Setting the lattice parameter a of CdSe (zinc blende) by adjusting the share of Se replaced by S

We look for the share of Se replaced by S that brings the lattice parameter a of CdSe (zinc blende) to 6.0021 Å, allowing a deviation of 0.0100 Å. Each run uses PBE+D3 in CP2K. We are restricted to runs at 0, 25, 50, 75 and 100 %.

At 25 %, the first calculation gives 6.0682 Å. The value is above the target. With only one run, the direction is not yet known, so we try 50 % as well and obtain 6.0039 Å. No more runs are needed, since this result is within the tolerance of the target.